Searching crystals of three elements for a wanted volume per atom

Here we search among 11 crystals of three elements for one with a volume per atom of 15.688 Å³, within 0.800 Å³. Each candidate is calculated in turn with optB86b-vdW in VASP 6.6.1. The table below lists the known mean atomic mass of each candidate.

| candidate | mean atomic mass (u) |
|---|---|
| WSeS (P-3m1) | 98.29 |
| GeSn2C (P3m1) | 80.52 |
| HfTiSi2 (Cmmm) | 70.63 |
| LaAlO3 (cubic perovskite) | 42.78 |
| AlCu2Ag (P4mm) | 65.49 |
| ZrSiC2 (P6_3mc) | 35.83 |
| GeBi2Te4 (R-3m) | 143.00 |
| RbWO3 (cubic perovskite) | 63.46 |
| GaInSb2 (R3m) | 107.02 |
| ZrNbC2 (R-3m) | 52.04 |
| AlGaCo (half-Heusler) | 51.88 |

To choose the next candidate, we rely on a trend seen in earlier results for crystals of three elements: a higher mean atomic mass mostly comes with a larger volume per atom.

Our first choice is AlGaCo. Its volume per atom is 14.785 Å³. To bring the result up, we choose ZrNbC2, whose mean atomic mass is higher at 52.04 u. The calculation gives 12.065 Å³. The result for ZrNbC2 moved away from the target, against the rule of thumb, so the mean atomic mass is not all that counts. We carry on with the search. To bring the result up, we choose AlCu2Ag, whose mean atomic mass is higher at 65.49 u. The calculation gives 13.813 Å³. Drawing a straight line through the last two points, we expect the target at a mean atomic mass of roughly 79.92 u. GeSn2C, with 80.52 u, is nearest among those left. Its result is 21.678 Å³. The straight line through the last two results meets the target at a mean atomic mass of about 69.07 u, so HfTiSi2, with 70.63 u, comes next. It gives 15.990 Å³. Its value matches the target of 15.688 Å³ within the tolerance, so this is the crystal the search was meant to find.